To find which of 14 crystals of space group Cmmm reached a maximum zone-centre phonon frequency without LO shift of 290.5 cm⁻¹, within 8.0 cm⁻¹, candidates were calculated singly with PBE in GPAW. Earlier calculations had already given the mean nearest-neighbour distance of each candidate, as listed below.

```
candidate,mean nearest-neighbour distance (Å)
VWSi2Ge2,2.6170
Hf2AlGa,2.9649
TaCr,2.6191
TaMo,2.7639
WMoSi2Ge2,2.6453
MgZnCl4,2.4580
AlMo,2.7027
Na2YTe2F,2.7386
NbMn,2.5896
ZrGeO4,1.9639
VW,2.6535
TiSi,2.6421
W3MoSi8,2.6117
Cs3RbF4,2.9871
```

For crystals of space group Cmmm, earlier results suggested that a larger mean nearest-neighbour distance usually meant a lower maximum zone-centre phonon frequency without LO shift, so the search followed that lead.

TiSi was calculated first. Its maximum zone-centre phonon frequency without LO shift came to 352.7 cm⁻¹. That was too high, so the next candidate had a larger mean nearest-neighbour distance: Na2YTe2F, with 2.7386 Å. It gave 286.3 cm⁻¹. This crystal met the target, and the search ended there.